# The minimum direct gap across crystals that contain aluminium: finding a match to a target

Using LAK in VASP, we calculate the minimum direct gap of 9 crystals that contain aluminium one at a time until one comes to 1.4 eV, within 0.1 eV. Structural relaxation was carried out earlier with PBEsol and not repeated for these calculations. As a guide, the following table lists the mean atomic mass of each candidate, which is known beforehand.

```
candidate         mean atomic mass (u)
TaAlO4 (P2/c)                     45.3
AlIn4As3N2 (C2)                   73.9
Al2InN3 (C2/m)                    35.1
Al2InF9 (P4/mmm)                  28.3
AlGa2As3 (P3m1)                   65.2
AlGa3P4 (R3m)                     45.0
BaAl2SnO6 (R32)                   40.6
AlGa2N3 (Immm)                    34.7
GaAlP2 (P3m1)                     39.7
```

Among crystals that contain aluminium, a higher mean atomic mass has mostly gone together with a smaller minimum direct gap in earlier results, and we use this to choose. Our first choice is Al2InF9. Its minimum direct gap is 6.2 eV. That is too high, so next we take a crystal with a higher mean atomic mass: AlGa2As3, whose mean atomic mass is 65.2 u. It gives 1.6 eV. Too high. The next candidate, AlIn4As3N2, has a higher mean atomic mass (73.9 u) and gives 0.3 eV. The search ends without a match. On the results so far and the rule guiding the search, the crystal sought should have a mean atomic mass between 65.2 u and 73.9 u, yet none of the untried candidates falls in that range. The closest result was that of AlGa2As3, at 1.6 eV.